# Matching a required minimum direct gap among films that contain gallium

Among 8 films that contain gallium, which one reaches a minimum direct gap of 2.28 eV within 0.06 eV? HSE06 calculations in VASP test one candidate at a time.

Earlier calculations give the mean nearest-neighbour distance of each candidate:

```
candidate           crystal structure    film  mean nearest-neighbour distance (Å)
Ga4CdSb4S(11-20)                  R3m   4.3 Å                                 2.52
GaSiO3(11-20)                   P-31m   7.0 Å                                 1.74
Al4GaAsP4(010)                     Cm   5.8 Å                                 2.35
Al3Ga3Sb2As3P(010)                 Cm  12.3 Å                                 2.45
GaBN2(11-20)                     P3m1   7.2 Å                                 1.60
AlGa2As2P(010)                   Imm2  17.8 Å                                 2.39
ScGaN2(10-10)                    R-3m   3.6 Å                                 1.96
Ga2In3P5(100)                   I-4m2   4.0 Å                                 2.39
```

The search is guided by a trend seen in earlier results for films that contain gallium: where the mean nearest-neighbour distance is larger, the minimum direct gap is mostly smaller.

The first candidate is GaBN2(11-20), with a minimum direct gap of 3.33 eV. Too high, so the search moves to a larger mean nearest-neighbour distance. The choice is ScGaN2(10-10), with 1.96 Å, which gives 2.27 eV. This is the crystal that was looked for, and the search stops here.